# Pressure required for a target mean nearest-neighbour distance in Hg4Sn2TeS5 (P3m1)

This section determines the pressure for which Hg4Sn2TeS5 (P3m1) has a mean nearest-neighbour distance of 2.814 Å, with a tolerance of 0.003 Å. The calculations were done with VASP at the PBE level. Only the settings 0, 0.5, 1 and 2 GPa can be run.

The search starts at 0 GPa, with a result of 2.835 Å.

The current result is too high. Since pressure usually brings the atoms closer together, the next run uses 0.5 GPa, on the side this indicates. It gives 2.828 Å.

The change was in the right direction but too small. A run further on, at 1 GPa, yields 2.820 Å.

Direction correct, step insufficient. The next run at 2 GPa gives 2.807 Å.

The search ends without a match. Between the adjacent settings 1 GPa and 2 GPa the result crosses the target of 2.814 Å, yet both results lie outside the tolerance. Best result: 2.820 Å, at 1 GPa. Estimated setting for 2.814 Å by linear interpolation: about 1.46 GPa.